The target is a band gap of 3.37 eV for Zr2N2O (I4/mmm), within 0.02 eV. The setting to vary is the biaxial strain in the (100) plane. Each run uses DSH in VASP 6.6.1. Before these calculations, the structures were relaxed with PBEsol. We can run the calculation at 0, +1, +2 and +3 % only.

Start at 0 %. The result is 3.32 eV.

The first run sat at an end of the range. Its value was too low. So only the settings on one side are left. We try +2 % next and get 3.49 eV.

A linear estimate from the last two runs gives about +0.6 %. The closest setting we can use is +1 %. The result is 3.40 eV.

No setting meets the target. The settings 0 % and +1 % are neighbours, and 3.37 eV lies between their results. Neither is close enough. The nearest is +1 %, which gives 3.40 eV. Linear interpolation puts the target at about +0.6 %.